Using PBE+D3(BJ) in VASP, we seek the biaxial strain in the (0001) plane for which the volume per atom of W4Se3S5 (P3m1) comes to 18.00 Å³, allowing a tolerance of 0.02 Å³. Because the runs could be performed only at -1.5, -1, -0.5 and 0 %, the search for the wanted value is restricted to these settings.

At 0 %, the initial run gives 18.29 Å³. The value so far was too high. Because stretching a crystal usually gives it more volume, the next run used -1 %, which gave 17.99 Å³.

This lies within the tolerance, so the search ends here. By interpolation between the runs, the setting for exactly 18.00 Å³ is about -0.967 %.